This section follows a search for the share of Al replaced by Ga that gives AlH3 (Fd-3m) a lattice parameter a of 9.0765 Å, within 0.0100 Å, the lattice parameter a being calculated with PET-OMat-S in UPET. It should be kept in mind that the available settings are restricted to 0, 25, 50, 75 and 100 %, and no calculation can be performed between or beyond them.

We begin at 75 %, where the calculation gives 9.2760 Å. This is too high, and since a single run does not show which way to go, a second run is made at 25 %. It gives 9.1398 Å. A straight line through the last two runs reaches the target at about 2 %. The nearest available setting is 0 %, which gives 9.0791 Å. The value is within the tolerance, so the search stops at this point.